We want the strain along [100] under uniaxial stress at which the uniaxial stress of CaSO4 (Cmcm) comes to 0.719 GPa, give or take 0.200 GPa, and we are finding it with MACE-MPA-0 in MACE 0.3.16. We can carry out the calculations at -1.6, -0.8, +0.8 and +1.6 %, and at no other settings.

At -0.8 %, the starting point, the result is -0.814 GPa. Our current value is too low, and more stretching needs more tensile stress. That tells us which side to search, so the next setting was +1.6 %, giving 1.338 GPa. A linear estimate from the last two runs points to about +0.91 %. The nearest available setting is +0.8 %, and it gives 0.707 GPa. This is close enough to the target of 0.719 GPa, and we stop after three runs.